# Selecting from crystals of space group Cmmm by longitudinal speed of sound

This search aims to identify, among 14 crystals of space group Cmmm, one whose longitudinal speed of sound equals 7.1 km/s within 0.1 km/s. The longitudinal speed of sound of each candidate is computed individually with PBEsol in VASP. Values of the mean nearest-neighbour distance from earlier calculations are available for all candidates and are collected below.

```
candidate,mean nearest-neighbour distance (Å)
Hf3MoN4,2.203
NbAl6W,2.688
NbAsO4,2.000
SiGe2SnO8,1.861
In3Ni2Au,2.648
Li6IBrCl4,2.501
W2MoO9,1.901
TiNbMo2,2.688
Y3GaN4,2.296
MgAl3,2.905
SrCaFe4As4,2.461
WMo,2.720
TiMo,2.638
YTaO4,2.022
```

Earlier results for crystals of space group Cmmm show that those with a larger mean nearest-neighbour distance mostly have a lower longitudinal speed of sound. This guides the choice of candidates.

For TiNbMo2, the first candidate, the result is 5.9 km/s. This is below the target, so a crystal with a smaller mean nearest-neighbour distance is taken next. The choice is Y3GaN4, whose mean nearest-neighbour distance is 2.296 Å, and it gives 6.8 km/s. The straight line defined by the two most recent results reaches the target at a mean nearest-neighbour distance near 2.165 Å. Accordingly, Hf3MoN4 is calculated next, its mean nearest-neighbour distance of 2.203 Å being the closest among those left. The result is 6.4 km/s. Against the expected tendency, Hf3MoN4 takes the result further from the target. The mean nearest-neighbour distance evidently does not determine the outcome alone, and the search goes on. To bring the result up, a candidate with a smaller mean nearest-neighbour distance is needed. The next calculation is for YTaO4, with a mean nearest-neighbour distance of 2.022 Å, and gives 6.5 km/s. The result lies below the target. Moving to a smaller mean nearest-neighbour distance, the next candidate is W2MoO9 (1.901 Å), which gives 7.7 km/s. On a linear estimate from the last two results, the target corresponds to a mean nearest-neighbour distance of about 1.962 Å. The nearest remaining candidate is NbAsO4, with 2.000 Å. It gives 7.1 km/s. This satisfies the tolerance, so the crystal is the one sought. The search required six runs in total.